# Finding a crystal with a chosen mean nearest-neighbour distance among crystals that contain yttrium

Here we have 11 crystals that contain yttrium, and we look for one with a mean nearest-neighbour distance of 2.2164 Å, within 0.0400 Å. The mean nearest-neighbour distance is calculated for one candidate at a time with PET-MAD-S 1.6 in UPET. Before we start, the table shows the known mean atomic mass of every candidate.

| candidate | mean atomic mass (u) |
|---|---|
| YGe3 (Cmcm) | 76.7 |
| YScGaInN4 (P2/m) | 46.8 |
| Y2MgAg2Sn (P3m1) | 89.4 |
| LuYP4C4 (P4/m) | 43.6 |
| Y2Sc3N5 (C2/m) | 38.3 |
| YGaH2S2 (Pmm2) | 37.5 |
| Y2ScGaN4 (R3m) | 43.6 |
| YAgGe (P-62m) | 89.8 |
| YGa2InN4 (R3m) | 49.9 |
| YGaO3 (C2/m) | 41.3 |
| YBi (rock salt) | 148.9 |

Here is a helpful pattern from earlier results: among crystals that contain yttrium, the mean atomic mass and the mean nearest-neighbour distance mostly rise together. So we let the mean atomic mass guide our choice.

1. First we calculate LuYP4C4 and get a mean nearest-neighbour distance of 1.9079 Å.
2. The value is below the target. We move to a higher mean atomic mass and pick YGe3, with 76.7 u, which gives 2.6062 Å.
3. If we draw a straight line through the last two results, the target falls at a mean atomic mass of about 58.2 u. The closest remaining candidate is YGa2InN4 (49.9 u), which gives 2.2300 Å.

This crystal meets the target of 2.2164 Å, so no more candidates need to be checked. In total the search took three runs.